### Locating the thickness of a film with (001) faces at which ScN (rock salt) attains a prescribed minimum direct gap

Calculations with r2SCAN in VASP 6.6.1 are used to determine the thickness of a film with (001) faces at which ScN (rock salt) attains a minimum direct gap of 0.386 eV, to within 0.010 eV. The crystal structures used here had been relaxed beforehand with PBE. It should be kept in mind that the available settings are restricted to 6.8, 9, 11.3 and 13.6 Å, and no calculation can be performed between or beyond them.

We begin at 6.8 Å, where the calculation gives 0.547 eV.

The search began at an end of the available settings, where the result proved too high. With every remaining option on the opposite side, the natural next step was 11.3 Å, and it produced 0.384 eV. The result falls within the tolerance of the target, and the search is complete after two runs.